# Finding the biaxial strain in the (0001) plane at which MgGeN2 (P3m1) reaches a target in-plane stress

At what biaxial strain in the (0001) plane does MgGeN2 (P3m1) reach an in-plane stress of 2.952 GPa, within 0.300 GPa? Calculations with PBE+D3(BJ) in GPAW 26.7.0 can answer that, as follows. The set of settings is fixed at -1, -0.5, +0.5 and +1 %, and runs outside that set are not possible.

At -0.5 % the result is -1.612 GPa.

So far the result is too low, and because more stretching needs more tensile stress, the search moves to +1 %. That run gives 3.031 GPa. That is within tolerance of the target, so the search stops here.